Calculations with PBEsol in VASP 6.6.1 are carried out at several settings of strain along [100] under uniaxial stress in order to determine where the volume per atom of W3MoO12 (P4/mmm) reaches 13.409 Å³, within 0.020 Å³. Calculations are available only at the following settings: -3, -2, -1 and 0 %.

Starting at 0 %, the value obtained is 13.759 Å³.

At this stage the result is too high. It is known that stretching a crystal usually gives it more volume. The search therefore moves to -2 %, where the calculated value is 13.523 Å³.

A straight line through the last two runs reaches the target at about -3.0 %. The nearest available setting is -3 %, which gives 13.405 Å³.

The deviation from 13.409 Å³ is within the tolerance. The search is therefore complete after three runs.